# Search over strain along [010] under uniaxial stress for a wanted mean nearest-neighbour distance in TiAl2 (Cmmm)

Search over strain along [010] under uniaxial stress for TiAl2 (Cmmm), target mean nearest-neighbour distance 2.6911 Å within 0.0010 Å, using PET-OMAD-S in UPET. Only -2, -1, 0, +1 and +2 % are available as settings.

First run at 0 %: 2.7047 Å. So far the value is too high. It is known that stretching a crystal usually moves its atoms apart, so the next run uses -1 % and gives 2.6979 Å. A straight line through the last two results points to about -2.0 %. -2 % is the nearest setting and gives 2.6913 Å. That meets the target of 2.6911 Å within tolerance after three runs. Search complete.